This section looks for the biaxial strain in the (010) plane at which CdSnO3 (C2/m) has a mean nearest-neighbour distance of 2.067 Å. A deviation of 0.001 Å is allowed. The calculations use MACE-MPA-0 in MACE 0.3.16. The calculations can only be done at -3, -2, -1 and 0 %.

The first run, at -2 %, gives 2.052 Å. So far the result is too low. Since stretching a crystal usually moves its atoms apart, the next setting should be -1 %. The run with -1 % gives 2.059 Å. Following a straight line through the last two points, the target lies near +0.1 %. The next run is therefore at 0 %. It gives 2.067 Å. The target of 2.067 Å is met within the tolerance. The search took three runs.